## A target maximum atomic spin moment among films that contain iron

Which of 16 films that contain iron has a maximum atomic spin moment of 2.280 μB, within 0.100 μB? We calculate the maximum atomic spin moment with PBE in the unnamed plane-wave code, one candidate after another.

For each candidate, the density of states near the Fermi level is already known from earlier calculations:

| candidate | crystal structure | film | DOS within 0.2 eV of the Fermi level (states/eV per atom) |
|---|---|---|---|
| FeNi6Pt(111) | – | 8 Å, Fe at the surface | 1.359 |
| AlFe6AsN2(100) | I-42m | 5.2 Å | 0.975 |
| FeCo3B2(110) | Fmm2 | 3.6 Å | 0.768 |
| Fe2CoPt(010) | Immm | 4.3 Å | 1.023 |
| Mn3Fe3Si4Ge8(100) | – | 9 Å, Si at the surface | 0.609 |
| MnFe6Co(010) | – | 8 Å, Mn at the surface | 1.016 |
| Fe2Co3Pt(100) | – | 8 Å, Pt at the surface | 1.040 |
| Mn3Ga2Fe3(111) | – | 8 Å, Mn at the surface | 1.030 |
| FePt(10-10) | R-3m | 6.3 Å | 0.975 |
| Fe3Ni2Sb10(001) | – | 8 Å, Ni at the surface | 0.886 |
| Fe3Ni2(001) | C2/m | 16.5 Å | 0.908 |
| Fe3Co2(0001) | – | 8 Å, Co at the surface | 0.868 |
| Fe2NiRu(110) | P4/mmm | 8.4 Å | 1.414 |
| MnFeB8(110) | P2/m | 7.5 Å | 0.323 |
| NbFe6Ge6(10-11) | P6/mmm | 7.7 Å | 0.955 |
| ScTaFeCo(110) | P4mm | 8.7 Å | 0.712 |

Among films that contain iron, a higher density of states near the Fermi level mostly goes with a larger maximum atomic spin moment, according to earlier results. The search uses this to pick the next candidate.

1. We begin with Fe2CoPt(010), which gives 2.991 μB.
2. Since the result is too high, the next candidate has a lower density of states near the Fermi level. We choose FeCo3B2(110) (0.768 states/eV per atom) and obtain 2.565 μB.
3. Drawing a straight line through the two latest results, we expect the target at a density of states near the Fermi level of about 0.597 states/eV per atom. We take Mn3Fe3Si4Ge8(100), at 0.609 states/eV per atom the closest left, and obtain 2.183 μB.

The result matches the target within the tolerance, which identifies this crystal as the one sought.